For Si (diamond), the question is which pressure gives a shortest interatomic distance of 2.367 Å within 0.002 Å. It is answered with PBEsol calculations, run in the unnamed plane-wave code. For this question the available settings are -2, -1, 0, 0.9, 2.1, 4.5, 15, 22.5 and 30 GPa. No other values can be computed.

The search starts at 0 GPa, with a result of 2.353 Å. It is known that pressure usually brings the atoms closer together. As the value obtained so far is too low, the search moves to −2 GPa, and the result there is 2.370 Å.

Since the results at −2 GPa and 0 GPa are on opposite sides of the target, a run at −1 GPa, which lies in between, follows. It gives 2.361 Å. The search ends without a match. The target, 2.367 Å, lies between the results of the neighbouring settings −2 GPa and −1 GPa, and both miss it by more than the tolerance. The nearest is −2 GPa at 2.370 Å, and linear interpolation places the target near −1.67 GPa.